At which biaxial strain in the (001) plane does the mean nearest-neighbour distance of Al4CoNiPt2 (I4mm) reach 2.544 Å, within 0.001 Å? I answer this with PET-OMat-S calculations in UPET 0.3.1. In this workflow I am limited to the settings -2, -1, 0, +1 and +2 %.

At +1 %, the first calculation yields 2.533 Å. The value is below the target. With a single run I cannot tell which direction raises it, so I try 0 % next and get 2.536 Å.

The straight line through the last two results crosses the target at about -2.7 %. At the nearest setting, -2 %, I get 2.545 Å. The search is complete after three runs, as the result falls within the tolerance.